### Adjustment of the share of W replaced by Nb for a chosen lattice parameter b of WSeS (C2/m)

At what share of W replaced by Nb does the lattice parameter b of WSeS (C2/m) come to 3.37 Å, within 0.01 Å? Calculations with PBE+D3(BJ) in the unnamed plane-wave code provide the answer. I could run the calculations only at the following settings: 0, 37.5, 62.5, 75 and 100 %.

The starting point was 62.5 %, where the value came out as 3.31 Å. Too low a value and no indication of direction led to a second run, at 37.5 %, which yielded 3.28 Å. Reversing direction, I calculated at 75 % and obtained 3.33 Å. The direction was correct, the distance not. At 100 %, further along, the result was 3.36 Å. This falls within the tolerance, and the search was complete.